We look for the pressure that brings the lattice parameter a of Bi (R-3m) to 4.4843 Å, with a tolerance of 0.0060 Å. The calculations use PW91 as implemented in SIESTA 5.4.2. The choice is restricted to the settings 0, 1.5, 3, 4.5 and 6 GPa, since runs are possible at these values only.

At 0 GPa, the starting point, the result is 4.5997 Å.

So far the value is too high. Since pressure usually shortens the lattice parameters, the next run moves to the side that this points to, with 1.5 GPa, and gives 4.5670 Å.

The step helped, though not enough. Continuing to 3 GPa gives 4.5361 Å.

A linear estimate through the two most recent results points to about 5.5 GPa. At 6 GPa, the nearest setting available, we get 4.4820 Å.

The result falls within the tolerance, which completes the search in four runs.

Here are all of the runs from this part, in the order in which they were made.

```
pressure (GPa)   a (Å)
0               4.5997
1.5             4.5670
3               4.5361
6               4.4820
```